The mean nearest-neighbour distance of ZnBeCd2Se4 (Pm) as a function of the biaxial strain in the (100) plane

At which biaxial strain in the (100) plane does the mean nearest-neighbour distance of ZnBeCd2Se4 (Pm) reach 2.404 Å, within 0.001 Å? We answer this with PET-MAD-S 1.6 calculations in UPET. The choice is restricted to the settings -0.75, 0, +0.75 and +1.5 %, since runs are possible at these values only.

A first calculation at 0 % yields 2.399 Å.
It is well established that stretching a crystal usually moves its atoms apart. With the current value too low, the sensible next choice is +0.75 %, and it yields 2.404 Å.
With the result inside the tolerance around the target of 2.404 Å, the search is complete.